W3MoSi8 (C2/m): volume per atom controlled by pressure

We look for the pressure that brings the volume per atom of W3MoSi8 (C2/m) to 13.71 Å³, within 0.03 Å³, using PBE calculations in SIESTA. Runs are possible only at the following settings: 0, 2.5, 5 and 10 GPa.

The search starts at 10 GPa, which gives 13.14 Å³. So far the value is too low, and pressure lowers the volume per atom. Hence the next run uses 5 GPa. Result: 13.41 Å³.

By a straight line through the last two points, the target lies at about −0.6 GPa. 0 GPa is nearest and gives 13.72 Å³. This matches the target of 13.71 Å³ within the tolerance, so the search ends after three runs.